For SrSnO3 (I4/mcm), the biaxial strain in the (100) plane is sought at which the in-plane stress equals 4.1 GPa within a tolerance of 0.9 GPa. The calculations are done with PBEsol in VASP 6.6.1. Runs are possible at -3, -1.5, +1.5 and +3 %, and at no intermediate or other setting.

At −1.5 %, the first calculation yields −4.7 GPa. With the value too low, the choice of the next setting follows from physics: more stretching needs more tensile stress. The run at +1.5 % gives 4.0 GPa. The target is thus met within the tolerance, and the search concludes after two runs.